**On the biaxial strain in the (001) plane needed for a given mean nearest-neighbour distance in K3SbO4 (P-43n)**

The question here is the biaxial strain in the (001) plane at which K3SbO4 (P-43n) attains a mean nearest-neighbour distance of 2.14 Å, within 0.01 Å, and it is answered by calculations with HSE06 in VASP. Runs could be performed at -4.5, -3, -1.5 and 0 % and at no other settings.

A first calculation at 0 % gives 2.19 Å. The value so far was too high. Since stretching a crystal usually moves its atoms apart, the next run moved to −3 %, which gave 2.16 Å. A straight line through the last two runs reaches the target at about −5.0 %. The nearest available setting is −4.5 %, which gives 2.14 Å. That result is within the tolerance, and no further runs were needed.

The runs described above are collected in the table below, in the order in which they were carried out.

```
strain (%)  mean nearest-neighbour distance (Å)
0                                          2.19
−3                                         2.16
−4.5                                       2.14
```